The question addressed here is at which pressure the density of HfTaC2 (P4/mmm) reaches 14.04 g/cm³, within 0.04 g/cm³, and calculations with CP2K 2026.2 at the PBE level are used to answer it. In practice this question can only be addressed at 0, 5, 10, 15 and 20 GPa, since these are the only settings at which runs are possible.

The first run, at 0 GPa, gives 13.60 g/cm³. The result so far was too low, and since pressure raises the density, the next run used 10 GPa, which gave 14.06 g/cm³. This value is within the tolerance of the target, so no further runs were needed, and the search was complete after two runs. An interpolation between the runs places the exact value of 14.04 g/cm³ at about 9.57 GPa.